Of 11 crystals of four elements, we looked for one with a formation energy of -1.30 eV/atom to within 0.10 eV/atom, calculating the formation energy with HSE06 in VASP for one candidate at a time. The volume per atom of each candidate was known from earlier calculations:

| candidate | structure | volume per atom (Å³) |
|---|---|---|
| ScInAu2S4 | P222_1 | 24.77 |
| Mg5TeSeS3 | Cm | 19.77 |
| In2CuBiSe2 | I-4m2 | 29.00 |
| LaLu3Y2O9 | Cm | 13.83 |
| In2CuSbSe2 | I-4m2 | 28.05 |
| LaScAu2O4 | C2/m | 16.54 |
| BaLiCuO2 | Imma | 16.26 |
| ZnHg2PbS4 | R3m | 26.42 |
| Al2CuAuSe4 | I-4 | 23.01 |
| AlGaIn2Te4 | I-42m | 30.80 |
| Ba2HfTiO6 | P4/mmm | 13.51 |

Earlier results for crystals of four elements showed that those with a larger volume per atom mostly had a higher formation energy, and this guided the choice.

The first candidate was ZnHg2PbS4, with a formation energy of -0.38 eV/atom. The result was above the target, so Mg5TeSeS3 came next, at a smaller volume per atom of 19.77 Å³. It gave -1.36 eV/atom. It met the target of -1.30 eV/atom, so no further crystals were examined.